## Target effective hole mass in crystals of three elements

We search 13 crystals of three elements for an effective hole mass of 2.032 mₑ, within 0.060 mₑ. One candidate is calculated at a time, with LDA in GPAW. The crystal structures were relaxed with PBE before these calculations. The following table gives the known minimum direct gap of the candidates. All values are from earlier calculations.

\begin{tabular}{lrr}
\hline
candidate & structure & minimum direct gap (eV) \\
\hline
GeTeO4 & Cmmm & 1.53 \\
YGa5N6 & P3m1 & 1.60 \\
AlAgTe2 & I-42d & 0.84 \\
Si4SnC5 & P3m1 & 2.51 \\
Ga6P5N & C222 & 0.67 \\
Cd2As2O7 & C2/m & 1.74 \\
CdPb2Cl6 & I4/mmm & 2.08 \\
Ga5InP6 & Cm & 0.91 \\
RbAu3O2 & P-3m1 & 1.80 \\
Si3Ge3N8 & Pm & 3.15 \\
PbClF & P4/nmm & 3.17 \\
Be3HgS4 & P3m1 & 0.84 \\
AlGa5P6 & P3m1 & 1.25 \\
\hline
\end{tabular}

In earlier results for crystals of three elements, the minimum direct gap and the effective hole mass mostly rise together. A larger minimum direct gap points to a larger effective hole mass. This guides the search.

First candidate: Cd2As2O7. Result: 1.644 mₑ. Too low. We pick a candidate with a larger minimum direct gap, CdPb2Cl6 (2.08 eV). The result is 2.017 mₑ. This crystal is the match. The search took two runs.